Question: at which biaxial strain in the (001) plane does the mean nearest-neighbour distance of K2NbSbO6 (P4/mmm) reach 2.1455 Å, within 0.0020 Å? Calculations with PET-OMAD-S in UPET are used to find out. The available settings are -2.4, -1.6, -0.8 and 0 %, and no others can be run.

The first setting tried is 0 %, which gives 2.1543 Å. Stretching a crystal usually moves its atoms apart. With the value too high, that points to -1.6 % as the next setting. Result: 2.1328 Å.

A straight line through the last two runs reaches the target at about -0.65 %. The nearest available setting is -0.8 %, which gives 2.1456 Å. That is within the tolerance of the target, so the search stops here.